# Control of the mean nearest-neighbour distance of TaNb2N3 (Cm) through the thickness of a film with (010) faces

At which thickness of a film with (010) faces does the mean nearest-neighbour distance of TaNb2N3 (Cm) come to 2.128 Å, within 0.002 Å? We answered this with PET-OMAD-S calculations in UPET. Only 4.4, 5.9, 7.3 and 8.8 Å are available as settings for the runs.

We started at 5.9 Å. This gives 2.087 Å. The value is too low, and one run does not show which way to go. A run at 4.4 Å gives 2.077 Å. Since the result moved away from the target, we tried 7.3 Å instead. It gives 2.116 Å. The step was in the right direction but too short. A run at 8.8 Å gives 2.127 Å. The result is close enough to 2.128 Å, so no further runs were needed.